The question addressed is at which biaxial strain in the (0001) plane the in-plane stress of GaInSb2 (R3m) comes to −1.8 GPa, within 0.2 GPa. It is answered with PET-OMat-S calculations in UPET. Only the settings -2, -1, +1 and +2 % are available for runs.

The first run, at +2 %, gives 1.6 GPa.

Because more stretching needs more tensile stress, and the value so far is too high, the search was moved to −1 %. A value of −0.9 GPa was found.

By linear estimate, the target should be reached at about −2.1 %. The next run is therefore made at −2 %, which gives −1.8 GPa.

With this, −1.8 GPa is reached within the tolerance, and no further setting is tried.